Looking for the right effective hole mass among crystals of three elements

Which of these 11 crystals of three elements has an effective hole mass of 1.72 mₑ, within 0.06 mₑ? We find out by calculating effective hole mass for one candidate after another with PBE in the unnamed code. Let's start from what we have: the band gap of every candidate, known from earlier calculations.

| candidate | structure | band gap (eV) |
|---|---|---|
| TiSiC2 | P-4m2 | 0.4 |
| NaGaF4 | I-4m2 | 4.7 |
| PbTiO3 | P4mm | 2.0 |
| Zr2TiO6 | P-3m1 | 1.9 |
| AlGa4P5 | I-4m2 | 1.6 |
| GaAlSb2 | Pmn2_1 | 0.5 |
| Si5SnC6 | P3m1 | 0.9 |
| HfSiO4 | P-3m1 | 3.9 |
| Sc3InN4 | R-3m | 0.7 |
| Mg6ZnO7 | R-3m | 3.3 |
| CdZnS2 | P-4m2 | 1.4 |

Earlier results for crystals of three elements show that those with a larger band gap mostly have a larger effective hole mass. We can use that to guide the choice. Our first calculation is for Sc3InN4, and it gives 0.40 mₑ. Too low. Next is Mg6ZnO7, whose band gap is larger at 3.3 eV, and it gives 1.73 mₑ. That matches the target of 1.72 mₑ within the tolerance, so this crystal is the one we wanted.